## Screening crystals of space group Imm2 for a target maximum zone-centre phonon frequency without LO shift

Task: find which of 10 crystals of space group Imm2 has a maximum zone-centre phonon frequency without LO shift of 322 cm⁻¹, within 20 cm⁻¹. Maximum zone-centre phonon frequency without LO shift calculated one candidate at a time with PET-MAD-S 1.6 in UPET. Candidates with their volume per atom, as calculated before:

| candidate | volume per atom (Å³) |
|---|---|
| TaNbBi2 | 22.934 |
| Au2SnS3 | 23.692 |
| Ga2SeS2 | 22.886 |
| ZrTiNbN3 | 10.837 |
| Tl2MoB2 | 17.225 |
| Zn3Cd2Te4Se | 29.823 |
| Cs2NF | 26.882 |
| Zn2HgSeS2 | 22.638 |
| Zn3Te2Se | 26.478 |
| Ti2Mo2CN | 12.416 |

Previous results for crystals of space group Imm2: larger volume per atom, mostly lower maximum zone-centre phonon frequency without LO shift. Used to order the candidates.

First candidate: TaNbBi2. Maximum zone-centre phonon frequency without LO shift: 230 cm⁻¹.

Below target, so smaller volume per atom next: Ga2SeS2, volume per atom 22.886 Å³, gives 332 cm⁻¹.

Accepted as the crystal looked for. Total: two runs.